Question for this entry: which of the 17 crystals of space group Pmn2_1 reaches a transverse speed of sound of 2.88 km/s (within 0.10 km/s)? Each candidate gets its own PBE calculation in VASP.

Listing the volume per atom of each candidate, taken from calculations done before:

```
candidate   volume per atom (Å³)
Mo2AsP                      15.5
LuHO2                       11.2
LiAgH2                      10.6
Si2Ge3Sn                    24.4
AlHO2                        7.3
Al2SbAs                     26.7
ZrGeO4                      11.4
In2SeS                      27.6
LiAgCl2                     24.1
OsAsP                       16.2
InAlN2                      13.1
Ti2PdPtSi2                  15.0
GaAlN2                      11.2
GaAlSb2                     30.1
Al2SeS                      25.4
RuAsP                       15.9
NiRuSi2                     13.0
```

For crystals of space group Pmn2_1, earlier results suggest that when the volume per atom is larger, the transverse speed of sound is mostly lower. That guides my next pick.

Candidate 1 is GaAlSb2. Result: 2.49 km/s. Below target. Next candidate: Al2SbAs, volume per atom 26.7 Å³, which is smaller. It gives 2.94 km/s. That matches 2.88 km/s within tolerance, so I have my crystal.